At which biaxial strain in the (100) plane does the volume per atom of Co2SiGe (P2_1) reach 10.928 Å³? A deviation of 0.010 Å³ is allowed. The runs use PET-OMAD-S in UPET 0.3.1. The settings at which a calculation may be performed are restricted to -2.4, -1.6, -0.8 and 0 %.

The search begins at -0.8 %. There the value is 11.111 Å³. So far the result was too high. It is known that stretching a crystal usually gives it more volume. That pointed to -1.6 % as the next setting. The run gave 11.018 Å³.

The last two runs give a straight line. That line hits the target at roughly -2.37 %. So the next run is at -2.4 %. It yields 10.932 Å³. The target is 10.928 Å³, and this is within the tolerance. We stop here.